Goal: a volume per atom of 22.4 Å³ (within 0.1 Å³) for Al2GaIn2P5 (Cm), reached by changing the biaxial strain in the (001) plane. Calculations were done with PBE in VASP. The possible settings were -3, -2, -1 and 0 %, and runs were restricted to these.

The search began at 0 %. The result was 22.9 Å³.
Because stretching a crystal usually gives it more volume and the last result was too high, the next setting followed directly: -2 %. Its run gave 22.4 Å³.
This was within the tolerance, so the search ended after two runs.